We want to find the biaxial strain in the (0001) plane at which Si6SnC7 (R3m) has an effective electron mass of 0.694 mₑ, to within 0.005 mₑ. The calculations are done with GFN1-xTB in tblite 0.8.0. Structural relaxation was done beforehand, with r2SCAN. No settings other than 0, +1, +2 and +3 % can be used for a run.

We begin with 0 %, which yields 0.767 mₑ. The first run used a setting at one end of the available range, and its result came out too high. Only settings on one side are left to try, so the next run uses +2 %. It gives 0.694 mₑ. The result is within the tolerance, which completes the search. In total we made two runs.